We have 15 films that contain barium and want the one whose surface energy is 0.73 J/m², give or take 0.02 J/m². Each candidate is calculated separately with SevenNet-l3i5 in SevenNet. For each candidate, the mean nearest-neighbour distance is known from earlier work. The table lists them.

```json
[
  {"candidate": "BaCa2F6(10-10)", "crystal structure": "P-3m1", "film": "3.5 Å", "mean nearest-neighbour distance (Å)": 2.26},
  {"candidate": "K2Ba3Sr3(11-20)", "crystal structure": "R3m", "film": "10.6 Å", "mean nearest-neighbour distance (Å)": 4.07},
  {"candidate": "BaTa2O6(100)", "crystal structure": "Pbam", "film": "6.1 Å", "mean nearest-neighbour distance (Å)": 2.00},
  {"candidate": "BaCeO2F2(11-20)", "crystal structure": "R3m", "film": "4.1 Å", "mean nearest-neighbour distance (Å)": 2.26},
  {"candidate": "Ba2AlAs(010)", "crystal structure": "Amm2", "film": "7.6 Å", "mean nearest-neighbour distance (Å)": 3.06},
  {"candidate": "Ba2Bi2Se3O2(010)", "crystal structure": "C2/m", "film": "6.2 Å", "mean nearest-neighbour distance (Å)": 2.43},
  {"candidate": "Ba2PbO4(001)", "crystal structure": "I4/mmm", "film": "19.9 Å", "mean nearest-neighbour distance (Å)": 2.33},
  {"candidate": "BaSrNF(11-20)", "crystal structure": "R3m", "film": "7.7 Å", "mean nearest-neighbour distance (Å)": 2.45},
  {"candidate": "BaSrCuO3(010)", "crystal structure": "Imm2", "film": "8.1 Å", "mean nearest-neighbour distance (Å)": 2.14},
  {"candidate": "Ba2CaB2O6(100)", "crystal structure": "C2/m", "film": "12.6 Å", "mean nearest-neighbour distance (Å)": 1.73},
  {"candidate": "Ba3In2O6(101)", "crystal structure": "I4/mmm", "film": "4.1 Å", "mean nearest-neighbour distance (Å)": 2.26},
  {"candidate": "BaFe2AsP(100)", "crystal structure": "I4mm", "film": "3.9 Å", "mean nearest-neighbour distance (Å)": 2.39},
  {"candidate": "Ba2CaMoO6(110)", "crystal structure": "Fm-3m", "film": "8.9 Å", "mean nearest-neighbour distance (Å)": 2.15},
  {"candidate": "BaZnSO(100)", "crystal structure": "Cmcm", "film": "3.9 Å", "mean nearest-neighbour distance (Å)": 2.18},
  {"candidate": "BaClF(100)", "crystal structure": "P4/nmm", "film": "6.5 Å", "mean nearest-neighbour distance (Å)": 2.77}
]
```

Looking at earlier results for films that contain barium, the ones with a larger mean nearest-neighbour distance mostly show a lower surface energy, so the mean nearest-neighbour distance serves as a guide in the choice.

1. The calculation for Ba2PbO4(001), the first candidate, gives 0.50 J/m².
2. The result is below the target, so I moved to a crystal with a smaller mean nearest-neighbour distance, namely Ba2CaB2O6(100) (1.73 Å). That gives 0.74 J/m².

So this crystal is the one, found after two runs.